Target: a basal-plane lattice thermal conductivity at 300 K of 11 W/(m K), within 2 W/(m K), among 11 crystals that contain gallium. Candidates were calculated one by one with PET-OMat-S in UPET. From earlier calculations, the candidates have the following transverse speeds of sound:

```json
[
  {"candidate": "Al3GaIn2Sb6 (P3m1)", "transverse speed of sound (km/s)": 2.21},
  {"candidate": "YGaN2 (P-4m2)", "transverse speed of sound (km/s)": 2.58},
  {"candidate": "AlGa2SbAs2 (I-4m2)", "transverse speed of sound (km/s)": 2.68},
  {"candidate": "Al3GaIn2As6 (P3m1)", "transverse speed of sound (km/s)": 2.69},
  {"candidate": "Ga3B2P5 (R3m)", "transverse speed of sound (km/s)": 4.11},
  {"candidate": "GaIn2Bi3 (I-4m2)", "transverse speed of sound (km/s)": 1.49},
  {"candidate": "GaSb (wurtzite)", "transverse speed of sound (km/s)": 2.28},
  {"candidate": "GaAlAs2 (R3m)", "transverse speed of sound (km/s)": 3.03},
  {"candidate": "Ga3InSb2As2 (P3m1)", "transverse speed of sound (km/s)": 2.32},
  {"candidate": "ScAlGa2N4 (P-42m)", "transverse speed of sound (km/s)": 4.09},
  {"candidate": "GaBPN (P3m1)", "transverse speed of sound (km/s)": 5.12}
]
```

Going by earlier results for crystals that contain gallium, candidates with a higher transverse speed of sound should mostly have a higher basal-plane lattice thermal conductivity at 300 K, so the choice is made on that basis.

The first candidate is Ga3B2P5, with a basal-plane lattice thermal conductivity at 300 K of 30 W/(m K).

Too high. A lower transverse speed of sound should help, so GaAlAs2 (3.03 km/s) comes next, giving 36 W/(m K).

The result for GaAlAs2 moved away from the target, against the rule of thumb, so the transverse speed of sound is not all that counts. The search continues. To bring the value down, Al3GaIn2Sb6 (transverse speed of sound 2.21 km/s, so lower) is tried: 11 W/(m K).

This crystal matches the target of 11 W/(m K), and the search stops.